On the biaxial strain in the (001) plane at which TiClO (Pmmn) attains a set mean nearest-neighbour distance

For TiClO (Pmmn), the biaxial strain in the (001) plane is varied until the mean nearest-neighbour distance equals 2.09 Å within 0.01 Å. All runs use r2SCAN+D3(BJ) in VASP. Runs can be performed at the following settings only: -3, -1.5, 0, +1.5 and +3 %.

At 0 %, the first result is 2.14 Å.

The value so far is too high. Since stretching a crystal usually moves its atoms apart, -3 % was run next. It gave 2.09 Å.

The target is reached within the tolerance, and the search is stopped.